# Screening crystals that contain selenium by their effective hole mass

Among 13 crystals that contain selenium, one is sought whose effective hole mass is 0.863 mₑ within 0.030 mₑ. Calculations with LDA in CP2K are run on one candidate after another. Relaxation of the structures was done separately, with PBEsol. Earlier calculations give the minimum direct gap for each candidate:

| candidate | structure | minimum direct gap (eV) |
|---|---|---|
| Pb6Te2SeS3 | P3m1 | 0.67 |
| Ge2SnTe2Se | P3m1 | 0.37 |
| YCuSe2 | P2_1/c | 0.80 |
| La2SeO2 | P-3m1 | 2.61 |
| Na5InSe2S2 | P2_1 | 1.51 |
| Mg3SeS2 | P31m | 2.73 |
| Na5AlSe2S2 | P2_1 | 2.20 |
| Sc2SeSO | P6_3mc | 1.25 |
| Zn6Te3Se2S | Pm | 0.83 |
| Sc2AlInSe6 | R3 | 0.75 |
| Zn3Cd2Se2S3 | R3m | 1.01 |
| Zn3Cd2Te4Se | R3m | 0.47 |
| Zn6Cd2TeSeS6 | Pm | 0.44 |

Among crystals that contain selenium, a larger minimum direct gap has mostly gone with a larger effective hole mass in earlier results. That guides the choice here.

The first candidate is Sc2SeSO. Its effective hole mass comes out at 0.417 mₑ.

Since the result is too low, we turn to La2SeO2, which has a larger minimum direct gap (2.61 eV). It gives 0.859 mₑ.

That matches 0.863 mₑ within the tolerance, so this is our crystal.